To find the pressure at which CsInO2 (P6_3/mmc) has a mean nearest-neighbour distance of 2.3428 Å within 0.0050 Å, runs at several settings are calculated with PBEsol in VASP. Calculations are available only at 0, 4, 8 and 16 GPa.

The search begins at 0 GPa, which gives 2.4329 Å. The value found up to this point is too high. Pressure usually brings the atoms closer together, so the search moves to 4 GPa, where the result is 2.4041 Å.

On a straight line through the last two runs, the target falls at roughly 12.5 GPa. The next run is therefore at 16 GPa, which gives 2.3405 Å. The target is reached within the tolerance, and the search finishes here.